The question: which of 15 films with (010) faces has a minimum direct gap of 2.853 eV, within 0.200 eV? The minimum direct gap is calculated with r2SCAN in the unnamed code, one candidate at a time.

Previous calculations already give one property for each candidate. That property is the mean nearest-neighbour distance. The table shows it.

| candidate | crystal structure | film | mean nearest-neighbour distance (Å) |
|---|---|---|---|
| RuAs2(010) | Pnnm | 6.2 Å | 2.3914 |
| NaCdSb(010) | Pnma | 11.8 Å | 2.9591 |
| Ge2SnTe2S(010) | Cm | 8.4 Å | 2.5869 |
| Ba3P4(010) | Fdd2 | 13.8 Å | 2.6490 |
| LaSbO4(010) | Pbcn | 12.9 Å | 2.0269 |
| RuPSe(010) | P2_1/c | 5.9 Å | 2.3088 |
| SrSO3(010) | P2_1/m | 7.9 Å | 1.7299 |
| CoP2(010) | P2_1/c | 11.1 Å | 2.1670 |
| CsCN(010) | Amm2 | 8.6 Å | 1.8649 |
| MgSc2GeO6(010) | P2_1/c | 8.0 Å | 1.9104 |
| Zn2SiO4(010) | Pbam | 9.4 Å | 1.8265 |
| Mg3Zn2O5(010) | Immm | 6.4 Å | 2.0981 |
| Mg2ZnHgO4(010) | Amm2 | 15.9 Å | 1.9722 |
| SnPb4Te2S3(010) | I4mm | 12.5 Å | 2.8216 |
| Na3Ag2Cl5(010) | Immm | 8.3 Å | 2.7506 |

The trend holds within films with (010) faces. Earlier results link a larger mean nearest-neighbour distance to a smaller minimum direct gap in most cases. So the mean nearest-neighbour distance guides the choice. The first candidate is CsCN(010). Its minimum direct gap comes out as 5.394 eV. Above the target, so we move to a larger mean nearest-neighbour distance. RuAs2(010) (2.3914 Å) yields 0.349 eV. Drawing a straight line through the last two results gives about 2.1301 Å for the mean nearest-neighbour distance. Of those left, Mg3Zn2O5(010) (2.0981 Å) is nearest: 3.018 eV. This is the crystal we wanted. No further candidates are needed.